The goal is a uniaxial stress of 0.435 GPa for Al2NiCu4Ag (R3m), give or take 0.070 GPa. The question is what strain along [11-20] under uniaxial stress gets there. We use PET-OMat-S calculations in UPET 0.3.1 to find out. Runs were possible at a fixed set of settings only. These were -1.6, -0.8, +0.8 and +1.6 %.

At +1.6 %, the calculation gives 1.067 GPa. The current value is too high. Here the physics helps, since more stretching needs more tensile stress. The next setting is therefore −0.8 %. It gives −0.279 GPa. Fitting a straight line to the last two runs gives about +0.47 %. So the next run is at +0.8 %. It gives 0.466 GPa. That meets the target of 0.435 GPa, so the search is over.